### Target mean nearest-neighbour distance of Ta3SnS6 (P6_3/mcm): search over the biaxial strain in the (11-20) plane

The mean nearest-neighbour distance of Ta3SnS6 (P6_3/mcm) is to be brought to 2.4812 Å, within 0.0010 Å, by choosing the biaxial strain in the (11-20) plane. Calculations use PBEsol in VASP 6.6.1. Only the settings -2.4, -1.6, -0.8 and 0 % are available for calculation.

Run 1 is at 0 % and gives 2.4962 Å. The last result was too high. The relevant physical fact is that stretching a crystal usually moves its atoms apart. Accordingly, −1.6 % was chosen next. This run gave 2.4809 Å. The deviation from 2.4812 Å is within the tolerance. In total, the search took two runs. Interpolating between the runs, the exact target of 2.4812 Å lies at about −1.569 %.